Sought: the thickness of a hydrogen-capped film with (11-20) faces that brings the electron affinity of Si3Ge (P3m1) to 2.4 eV, within 0.1 eV. Each run uses PBE0@PBE in GPAW. Before these calculations, all structures had been relaxed with LDA. The choice is limited to 3.8, 5.8, 7.7 and 9.6 Å, since calculations are possible at these settings and at no others.

The search begins at 3.8 Å, with a result of 2.0 eV.

The search began at the limit of the available settings, and the result there was too low. With only one direction left open, the next run took 5.8 Å and returned 2.4 eV.

This is within the tolerance. The search is complete after two runs.